I searched for the pressure at which the calculated volume per atom of Co (hcp) equals 10.096 Å³ within 0.040 Å³. All runs used PBEsol in the unnamed code. I could run the calculations only at the following settings: 0, 5, 10, 15 and 20 GPa.

A first run at 0 GPa resulted in 10.367 Å³.
It is known that pressure lowers the volume per atom. Because the current value was too high, this pointed to 5 GPa as the next setting, and the run there gave 10.175 Å³.
Going further in the same direction, to 10 GPa, gave 9.993 Å³.
The search ended without a match. The target of 10.096 Å³ falls between the results for the neighbouring settings 5 GPa and 10 GPa, but both lie outside the tolerance. I report 5 GPa as the closest, at 10.175 Å³, and linear interpolation places the target near 7.2 GPa.